At which pressure does the linear thermal expansion coefficient at 300 K of MgO (rock salt) reach 9.33 ×10⁻⁶/K, within 0.07 ×10⁻⁶/K? Calculations with PBEsol in VASP answer this. The data set covers 0, 1.5, 3 and 4.5 GPa and no other settings.

We start at 0 GPa. This gives 10.73 ×10⁻⁶/K. At the end setting of the first run, the value was too high. So the search can only move one way. 1.5 GPa comes next, with a result of 10.21 ×10⁻⁶/K. Drawing a straight line through the last two results puts the target near 4.0 GPa. The closest setting we can use is 4.5 GPa. The result is 9.29 ×10⁻⁶/K. The result is within the tolerance, so no further run is needed.